# Finding the share of Si replaced by Sn at which Si3Ge7 (Imm2) reaches a target lattice parameter a

At which share of Si replaced by Sn does the lattice parameter a of Si3Ge7 (Imm2) reach 4.1175 Å, within 0.0100 Å? This section answers the question with PBEsol calculations in GPAW. Calculations are available only at 0, 33.3, 66.7 and 100 %.

The search starts at 33.3 %, where the result is 4.0388 Å. The value falls short of the target, but one run alone does not reveal the direction to go. A second run at 0 % gives 3.9680 Å. A straight line through the previous two results crosses the target at about 70 %. Taking the nearest available setting, 66.7 %, yields 4.1162 Å. The value falls within the tolerance, which ends the search after three runs.